## Matching a wanted mean nearest-neighbour distance across crystals that contain gallium

Among 10 crystals that contain gallium, the aim is to find a crystal with a mean nearest-neighbour distance of 2.629 Å, within 0.020 Å. Each candidate is calculated in turn, using PBE+D3(BJ) in VASP 6.6.1. The mean atomic mass of every candidate is already known and is listed in the table below.

```
candidate	structure	mean atomic mass (u)
GaIn3Se6	R3	88.80
Li3AlGa2S6	C2	31.63
GaB3PN3	Pmm2	21.89
GaInSe2	P6_3mc	85.62
GaN	WC type	41.87
GaSe	zinc blende	74.35
Ga4TeSe2S	P3m1	74.56
GaAuCl4	C2/m	68.08
Al2GaInSe6	P-3m1	71.23
Ga4Hg4Se7S	P3m1	104.13
```

The choice is guided by earlier results for crystals that contain gallium, where the mean nearest-neighbour distance is mostly larger when the mean atomic mass is higher.

Beginning with GaAuCl4, the workflow obtains a mean nearest-neighbour distance of 2.434 Å.

Since the result lies below the target, a crystal with a higher mean atomic mass is taken next: GaInSe2, at 85.62 u, which gives 2.571 Å.

Drawing a straight line through the two most recent results places the target near a mean atomic mass of 93.05 u. The nearest remaining crystal is GaIn3Se6, at 88.80 u, which yields 2.632 Å.

With this value the crystal meets the requirement, and no further candidates need to be calculated.